Using PBE in CP2K, we calculate the formation energy of 12 crystals of space group Im-3m one by one until one reaches -2.0391 eV/atom within 0.0900 eV/atom.

The table lists the mean nearest-neighbour distance of each candidate as obtained in earlier calculations.

| candidate | mean nearest-neighbour distance (Å) |
|---|---|
| AgSe3 | 2.7951 |
| Ag4Pt | 2.6548 |
| AgS3 | 2.6067 |
| BaSr3Sn4O12 | 2.2496 |
| AgTe3 | 3.0937 |
| Ti4Co7Ge6 | 2.4704 |
| Al4Rh3Ir | 2.6053 |
| Ba4TiSn3O12 | 2.2379 |
| Ta4Al3Ru | 2.7741 |
| Ti3AlNi4 | 2.5849 |
| Tl4Pt | 2.9255 |
| Al4Ni3Rh | 2.5387 |

Earlier results for crystals of space group Im-3m show that those with a larger mean nearest-neighbour distance mostly have a higher formation energy. This guides the choice.

The first candidate is Al4Rh3Ir, with a formation energy of -1.0290 eV/atom. Too high. We move to a smaller mean nearest-neighbour distance and take BaSr3Sn4O12 (2.2496 Å), which gives -2.0337 eV/atom. With the target, -2.0391 eV/atom, met, this is the crystal sought. The search ends after two runs.